Goal for CdS (zinc blende): find the pressure that gives a lattice parameter a of 5.846 Å, to within 0.003 Å. Runs are done in GPAW 26.7.0 at the rSCAN level. Calculations are limited to 0, 0.5, 1 and 2 GPa.

Run 1, at 1 GPa, yields 5.833 Å. Pressure usually shortens the lattice parameters. With the value too low, that points to 0 GPa as the next setting. Result: 5.864 Å.

Straight-line estimate: 0.58 GPa. The run at 0.5 GPa, nearest to it, yields 5.848 Å. This meets the target of 5.846 Å. Search ends.

Below are the runs, in the order they were done.

| pressure (GPa) | a (Å) |
|---|---|
| 1 | 5.833 |
| 0 | 5.864 |
| 0.5 | 5.848 |